## The pressure at which CaSnCl4 (P4/nmm) reaches a given band gap

This part of the data set asks at which pressure the band gap of CaSnCl4 (P4/nmm) reaches 4.78 eV, within 0.01 eV. The answer comes from calculations with GLLB-SC in GPAW. The crystal structures had been relaxed with rev-vdW-DF2 before these calculations were made. Calculations exist at 0, 1, 2, 3 and 4 GPa. Settings in between were not run.

A first run is made at 0 GPa. It gives 5.00 eV. The first run used a setting at one end of the available range, and its value came out too high. Only settings on one side of it remain, so the next run uses 1 GPa. It gives 4.93 eV. Following a straight line through the two most recent runs, the target would be met at roughly 3.1 GPa. At 3 GPa, the nearest setting, the result is 4.78 eV. That lies close enough to the target of 4.78 eV, so no further runs are needed.